# Finding the biaxial strain in the (10-10) plane at which AlGaSbAs (R3m) reaches a target volume per atom

This part of the report searches for the biaxial strain in the (10-10) plane that gives AlGaSbAs (R3m) a volume per atom of 26.74 Å³, within 0.08 Å³, based on calculations with PBE in CP2K. Only the settings -2, -1, 0, +1 and +2 % were available for the runs.

Starting at 0 %, the calculation returns 26.91 Å³. It is known that stretching a crystal usually gives it more volume. As the current value was too high, this pointed towards -2 %, and that run returned 26.15 Å³. With the target between the results for -2 % and 0 %, the setting -1 %, which lies between these two, was tried next and gives 26.52 Å³. Neither -1 % nor 0 % meets the tolerance, although the target of 26.74 Å³ lies between their results and the two settings are neighbours. The closest result is 26.91 Å³, from 0 %. Drawing a straight line between both results gives about -0.4 % for the target.